The aim here is to find the strain along [1-100] under uniaxial stress that gives WMoTeSe3 (P3m1) a band gap of 0.47 eV, within 0.01 eV. I ran the calculations with rev-vdW-DF2 in Quantum ESPRESSO 7.5. Runs can be done at -4.5, -3, -1.5 and 0 % and at no other setting.

The first run, at 0 %, gave 0.29 eV. My first run used a setting at one end of the available range, and its value was already too low. That left only the settings on one side, so I ran -1.5 % next, which gave 0.41 eV. The value moved the right way, not far enough. At -3 %, further on, I got 0.44 eV. The last two runs put the target at about -4.5 % on a straight line. At -4.5 %, the nearest available setting, I got 0.46 eV. Since this lies within the tolerance, no further runs were needed. The search took four runs in total.